# CsO2 (I4/mmm): reaching a target lattice parameter a by varying the pressure

The question here is at which pressure the lattice parameter a of CsO2 (I4/mmm) reaches 4.2170 Å, within 0.0100 Å. Calculations with PBEsol in VASP 6.6.1 answer it. One thing to be aware of is that the setting cannot be varied freely. Runs are possible at 0, 2, 4 and 6 GPa and at no other values.

A first run at 6 GPa gives 4.0670 Å. The current result is too low, and pressure usually shortens the lattice parameters. Putting those two together, the next setting to try was 4 GPa. It gave 4.1304 Å.

The last two points, joined by a straight line, hit the target at about 1.3 GPa. The nearest setting to that is 2 GPa, which comes out at 4.2107 Å. That is close enough to 4.2170 Å, so no further runs were needed.

For reference, here is every run in the order it was done.

| pressure (GPa) | a (Å) |
|---|---|
| 6 | 4.0670 |
| 4 | 4.1304 |
| 2 | 4.2107 |